Suppose we need InCuAgSn (Pm) with a volume per atom of 20.383 Å³, within 0.030 Å³. Which pressure achieves this? Calculations with PBE in the unnamed code will tell. Calculations are available only at the following settings: 0, 0.5, 1 and 2 GPa.

The first run, at 0 GPa, gives 21.063 Å³. Recall that pressure lowers the volume per atom. The value so far being too high, the next run takes 0.5 GPa, and the result is 20.883 Å³. Fitting a straight line to the last two results puts the target at roughly 1.89 GPa. Running at 2 GPa, the nearest setting, gives 20.395 Å³. Here the result meets the target within the tolerance, and the search is complete after three runs.